The aim is to find the biaxial strain in the (001) plane at which the mean nearest-neighbour distance of NbVO4 (Cmmm) reaches 2.020 Å, to within 0.001 Å. The mean nearest-neighbour distance is calculated with MACE-MPA-0 in MACE. Calculations are available only at the following settings: 0, +1, +2 and +3 %.

At 0 %, the first run yields 2.014 Å. Because stretching a crystal usually moves its atoms apart, a value that is too low points the search towards +2 %, where the result is 2.028 Å. Drawing a straight line through the last two results gives about +0.9 % for the target. The run is made at +1 %, the nearest available setting, and yields 2.020 Å. That is close enough to 2.020 Å, and no further runs are made. In total three runs were needed.